Among 10 crystals of three elements, one with a maximum zone-centre phonon frequency without LO shift of 587.92 cm⁻¹, within 20.00 cm⁻¹, is sought. Candidates are calculated one at a time with SevenNet-l3i5+D3(BJ) in SevenNet 0.13.0.

The volume per atom of each candidate, known from earlier calculations, is listed below.

| candidate | structure | volume per atom (Å³) |
|---|---|---|
| Gd2TeO2 | I4/mmm | 19.34 |
| Na3LiS4 | P-3m1 | 19.40 |
| Mg4HgO5 | Immm | 10.64 |
| Mg4TeSe3 | Cm | 27.46 |
| SiPbP2 | P3m1 | 24.71 |
| HfSiO4 | Cmmm | 10.19 |
| HfSn4Se10 | P-3m1 | 25.93 |
| Mg4ZnO5 | R-3m | 9.44 |
| MgZn5O6 | R3 | 12.11 |
| Sb2Te2Se | R-3m | 29.60 |

Earlier results for crystals of three elements show that those with a larger volume per atom mostly have a lower maximum zone-centre phonon frequency without LO shift. The choice of candidate follows this rule.

The calculation for Mg4ZnO5, taken first, yields 633.63 cm⁻¹.

Too high. Moving to a larger volume per atom, the next candidate is Mg4HgO5 (10.64 Å³), which gives 586.53 cm⁻¹.

This crystal is therefore the one sought, found after two runs.